Which of these 15 crystals that contain silicon has an effective electron mass of 0.30 mₑ, within 0.02 mₑ? We calculate the effective electron mass for one candidate at a time, using PBE in GPAW 26.7.0.

Here is the minimum direct gap for each candidate, as found in earlier calculations:

```
candidate      structure  minimum direct gap (eV)
Ge2SiN4              R3m                    1.912
Zr2HfSiO8           Amm2                    3.622
Zr2SiGeO8           Cmm2                    2.457
SiSbAsO7            P6_3                    2.153
Hf2SiPbO8             P2                    2.050
Si5PbN8               Pm                    1.661
Mg4SiSnO8          F-43m                    3.061
SiC          zinc blende                    4.527
ZrSi3O8             Fmm2                    4.861
HfSiGe3SnN8           Pm                    1.483
Si4SnC5             Imm2                    1.021
K2SiF6             Fm-3m                    7.190
Zr2SiGeO8           Cmmm                    1.246
CdSiAs2            I-42d                    0.387
Mg2ZrSiO6             R3                    4.739
```

We can use a trend seen in earlier results for crystals that contain silicon. Those with a larger minimum direct gap mostly have a larger effective electron mass, which tells us where to look.

Our first candidate, Zr2SiGeO8 (Cmm2), gives 0.83 mₑ. We are above the target, which points to a smaller minimum direct gap. The next candidate is CdSiAs2, with a minimum direct gap of 0.387 eV, and it gives 0.04 mₑ. With a straight line through the last two results, the target should be at a minimum direct gap of about 1.068 eV. Nearest to that among the rest is Si4SnC5, at 1.021 eV, which gives 0.30 mₑ. This crystal meets the target of 0.30 mₑ, so no more candidates need to be checked. In total the search took three runs.